# Finding the biaxial strain in the (110) plane that gives Mn4N (Pm-3m) the wanted maximum instantaneous d-shell moment

This entry tracks the search for the biaxial strain in the (110) plane that brings the maximum instantaneous d-shell moment of Mn4N (Pm-3m) to 3.56 μB, within 0.02 μB, using PBEsol+DMFT calculations in w2dynamics 1.1.5 on the bands of Quantum ESPRESSO 7.5. For the structures, we relied on a prior relaxation with PBEsol. The DMFT results are for the paramagnetic state at 600 K. The available runs cover -1.5, 0, +1.5 and +3 %, and nothing in between or beyond.

The first run, at -1.5 %, gives 3.24 μB. At the end of the range, the first run gave a value that is too low. That leaves settings on one side only. Next is +1.5 %, which gives 3.46 μB.

From the last two runs, a linear estimate gives roughly +2.9 %. The next run is at +3 %, the nearest available, and gives 3.56 μB. That is within the tolerance, so the search stops here.